Which strain along [001] under uniaxial stress gives AlGaInSb3 (Cm) a mean nearest-neighbour distance of 2.681 Å, within 0.001 Å? Calculations with PBEsol in SIESTA 5.4.2 will tell us. Our options for the calculation are -3, -1.5, 0, +1.5 and +3 %. Any answer has to be one of these.

Starting with +1.5 %, the result is 2.693 Å.

With the value too high, and given that stretching a crystal usually moves its atoms apart, the next setting to try is 0 %. It gives 2.688 Å.

Drawing a straight line through these two points, the target falls at roughly -2.1 %. We go to -1.5 %, the closest setting we can use, and get 2.684 Å.

A straight line through the last two runs hits the target at about -2.6 %. The nearest available setting is -3 %, and there we get 2.681 Å.

Close enough to 2.681 Å, and the search ends after four runs.